Target: a lattice parameter c of 6.30 Å for SiH9C3Cl (P2_1/m), to within 0.01 Å. Variable: pressure. Calculations: HSE06+D3, VASP 6.6.1. Calculations are available only at 0, 0.5, 1 and 1.5 GPa.

At 0 GPa, the calculation yields 6.56 Å. It is known that pressure usually shortens the lattice parameters. As the value so far is too high, the search continued with 0.5 GPa. The result was 6.44 Å.

A straight line through the last two runs reaches the target at about 1.08 GPa. The nearest available setting is 1 GPa, which gives 6.35 Å. By a linear estimate from the two latest runs, the target lies at about 1.28 GPa. The run is made at 1.5 GPa, the nearest possible setting, and gives 6.30 Å. The deviation from the target 6.30 Å is within the tolerance, so the search stops here.